It was to be found which of 10 films with (010) faces reaches an ionisation energy of 5.38 eV, within 0.09 eV. For this, the candidates were calculated one at a time with PBEsol, using VASP 6.6.1. For each candidate the band gap was known beforehand from earlier calculations, as shown in the following table.

| candidate | crystal structure | film | band gap (eV) |
|---|---|---|---|
| AlGaIn2P4(010) | Cm | 6.0 Å | 1.073 |
| In3Sb2P(010) | Imm2 | 6.7 Å | 0.263 |
| Al2InSbAs2(010) | Imm2 | 4.2 Å | 0.966 |
| Ga2AsP(010) | Cm | 5.9 Å | 0.891 |
| SnSiO4(010) | Cmmm | 6.4 Å | 1.636 |
| Al5InAs3P3(010) | Cm | 12.0 Å | 0.995 |
| TlBS3(010) | P2_1/c | 17.6 Å | 1.699 |
| AlIn2Sb3(010) | Imm2 | 13.6 Å | 0.682 |
| TaNbO5(010) | Cm | 3.8 Å | 2.748 |
| Si4GeSn(010) | Imm2 | 12.0 Å, H-capped | 0.380 |

Earlier results for films with (010) faces show that those with a larger band gap mostly have a higher ionisation energy, and this was used to guide the choice of candidates.

A value of 4.62 eV was obtained for AlIn2Sb3(010), the first candidate.

To bring the result up, AlGaIn2P4(010) was taken next, as its band gap of 1.073 eV is larger. It gave 5.57 eV.

The last two results, joined by a straight line, reach the target at a band gap of about 0.995 eV. The candidate nearest to this, Al5InAs3P3(010) (0.995 eV), gave 5.41 eV.

This lies within the tolerance, and the search was stopped after three runs, with this crystal as the result.